For FeCoB (Ima2), the biaxial strain in the (001) plane is varied until the density equals 8.00 g/cm³ within 0.02 g/cm³. Each run uses MACE-MPA-0 in MACE. Only the settings -1.6, -0.8, 0, +0.8 and +1.6 % are accessible to the calculations.

The search starts at 0 %, which gives 7.91 g/cm³. −0.8 % is chosen next because the value so far is too low and stretching a crystal usually lowers its density. It gives 7.99 g/cm³. The result matches 8.00 g/cm³ within the tolerance. The search ends here.